# Searching films with (100) faces for a crystal with the work function I need

Out of 11 films with (100) faces, which one has a work function of 5.934 eV within 0.100 eV? Candidates are calculated one at a time with LDA in SIESTA 5.4.2 to answer this. For each candidate, the mean nearest-neighbour distance is known from previous calculations and is shown below.

```
candidate       crystal structure                     film  mean nearest-neighbour distance (Å)
WO2(100)                   rutile                   12.3 Å                                 1.93
AlNi3Ge2(100)                   –   8 Å, Al at the surface                                 2.33
FeNi(100)                    Pmmn                    3.8 Å                                 2.32
Li5Al9In6(100)                  –  10 Å, In at the surface                                 2.81
BaNiS2(100)                P4/nmm                   10.8 Å                                 2.43
BaNiAgP2(100)               I-4m2                    8.2 Å                                 2.45
Sc2Ni2Sn(100)              P4/mbm                    7.0 Å                                 2.51
SbO2(100)                    C2/c                    8.7 Å                                 2.01
Ni2Cu5(100)                  C2/m                    8.2 Å                                 2.41
Y3Au2(100)                 P4/mbm                    8.0 Å                                 2.87
Ni3SiGe2(100)                   –   8 Å, Si at the surface                                 2.30
```

For films with (100) faces, earlier results show that the work function is mostly smaller where the mean nearest-neighbour distance is larger, so the search follows that trend.

AlNi3Ge2(100) was calculated first and gives a work function of 4.126 eV. The value falls short, so the next choice is WO2(100), whose mean nearest-neighbour distance of 1.93 Å is smaller. Its result is 5.998 eV. This is the crystal we were looking for, so the search stops here.